# Which of the crystals that contain germanium has the wanted minimum direct gap

Among 10 crystals that contain germanium, we look for one whose minimum direct gap is 3.55 eV, to within 0.10 eV. Each candidate is calculated separately with LDA, using the unnamed plane-wave code. For reference, we list the mean nearest-neighbour distance of each candidate. These values come from earlier calculations.

| candidate | mean nearest-neighbour distance (Å) |
|---|---|
| Si3Ge2 (C2/m) | 2.3534 |
| HfSiGe2O8 (Cmm2) | 1.8363 |
| GeO2 (P3_121) | 1.7376 |
| SiGeO4 (P-6m2) | 1.6244 |
| Si7Ge3 (Cm) | 2.3482 |
| GeTe (rock salt) | 2.9320 |
| HfSiGe2O8 (C2/m) | 1.8314 |
| Li8GeO6 (P6_3cm) | 1.8520 |
| SiGe3 (P3m1) | 2.3954 |
| Hf3GeO8 (P-4m2) | 1.9890 |

The choice is guided by what earlier results show for crystals that contain germanium. Within this group, a larger mean nearest-neighbour distance mostly comes with a smaller minimum direct gap.

For Hf3GeO8, the first crystal we calculate, the minimum direct gap is 1.24 eV.

That lies below the target, so we look for a smaller mean nearest-neighbour distance. The choice is SiGeO4, whose mean nearest-neighbour distance is 1.6244 Å, and the result is 4.31 eV.

The last two results give a linear estimate. The target should lie at a mean nearest-neighbour distance of about 1.7147 Å. Among those left, GeO2 is closest at 1.7376 Å. It yields 3.54 eV.

Since this falls within the tolerance, this crystal is the answer, found after three runs.